TiGeO4 (F-43m): matching a target density by adjusting the pressure

This search asks which pressure gives TiGeO4 (F-43m) a density of 2.325 g/cm³, within 0.006 g/cm³. The calculations are done with r2SCAN in VASP 6.6.1. Runs can be done at 0, 1.5, 3, 4.5 and 6 GPa, but not at any setting in between or beyond.

A first calculation at 4.5 GPa yields 2.343 g/cm³.

The value we have is too high, and we know that pressure raises the density. That points us to 3 GPa. This run gives 2.314 g/cm³.

The search ends without a match. The neighbouring settings 3 GPa and 4.5 GPa give results on either side of 2.325 g/cm³, and neither falls within the tolerance. Closest is 3 GPa, at 2.314 g/cm³. Drawing a straight line between them puts the target at roughly 3.6 GPa.